Here the task is to find which share of S replaced by Cl gives MgZnCd2S4 (Pm) a lattice parameter a of 6.64 Å, within 0.02 Å, and r2SCAN+D4 calculations in the unnamed code do the work. Keep in mind, though, that runs are possible at 0, 6.25, 12.5 and 25 % and nowhere in between.

Our opening run at 0 % yields 6.58 Å. An extreme setting was tried first, and its value is too low. The search therefore moves to the remaining side, starting with 12.5 %, which yields 6.84 Å.

With the target bracketed by 0 % and 12.5 %, 6.25 % is the natural next setting. It gives 6.68 Å. Neither neighbouring setting does the job. The result for 0 % and the one for 6.25 % bracket the target of 6.64 Å, but both are outside the tolerance, so the search stops without a match. The nearer one is 6.25 %, at 6.68 Å, and interpolating linearly between them puts the target at about 3.7 %.